At what share of Ti replaced by Hf does TiSi2 (Fddd) reach a density of 6.01 g/cm³, to within 0.20 g/cm³? To find out, we run PET-OMat-S calculations in UPET 0.3.1 at several settings. Only the following settings are available for runs: 0, 25, 50, 75 and 100 %.

Our first setting is 0 %, which gives 4.07 g/cm³. With the first run at the end of the range already too low, every remaining candidate lies on one side. The workflow picks 50 % and obtains 6.14 g/cm³. That is close enough to 6.01 g/cm³, and the search ends after two runs.